Finding the biaxial strain in the (0001) plane at which HfMoN2 (P-3m1) reaches a wanted Fermi velocity

I search for the biaxial strain in the (0001) plane at which the Fermi velocity of HfMoN2 (P-3m1) comes to 3.912 ×10⁵ m/s, accepting a deviation of 0.010 ×10⁵ m/s. Each run is a PBE calculation in VASP. Runs are only possible at -4.5, -3, -1.5 and 0 %.

The first run, at 0 %, gives 3.768 ×10⁵ m/s. Starting from the extreme setting gave a value that is too low, so I move inward to -3 %. The result is 3.971 ×10⁵ m/s. A straight line through the last two runs reaches the target at about -2.1 %. The nearest available setting is -1.5 %, which gives 3.908 ×10⁵ m/s. This satisfies the tolerance, so no further run is needed.